At which strain along [1-100] under uniaxial stress does the Fermi velocity of HfTiN2 (P-6m2) reach 4.25 ×10⁵ m/s, within 0.01 ×10⁵ m/s? We answer this with r2SCAN+rVV10 calculations in VASP. Before these calculations, all structures were relaxed with PBEsol. Runs are only possible at the following settings: -1, 0, +1 and +2 %.

The search begins at 0 %, with a result of 4.22 ×10⁵ m/s. This is too low, and a single run does not show which way to go, so a second run follows at +1 %. It gives 4.18 ×10⁵ m/s. From a linear estimate based on the last two runs, the target lies at about -0.8 %. Running at -1 %, the nearest available setting, yields 4.26 ×10⁵ m/s. That is within the tolerance, so the search stops here.